**Finding the biaxial strain in the (001) plane that gives Zr3HfO8 (P-4m2) a chosen mean nearest-neighbour distance**

This example asks at which biaxial strain in the (001) plane the mean nearest-neighbour distance of Zr3HfO8 (P-4m2) equals 2.071 Å, to within 0.001 Å. We answer it by calculations in VASP 6.6.1 with r2SCAN. Calculations are available only at the following settings: -0.8, 0, +0.8 and +1.6 %.

A first run at +0.8 % yields 2.079 Å.

The value so far is too high. Since stretching a crystal usually moves its atoms apart, the next setting should lie on the side this indicates, so we try 0 %. It gives 2.071 Å. The search therefore ends after two runs, since the result is within the tolerance.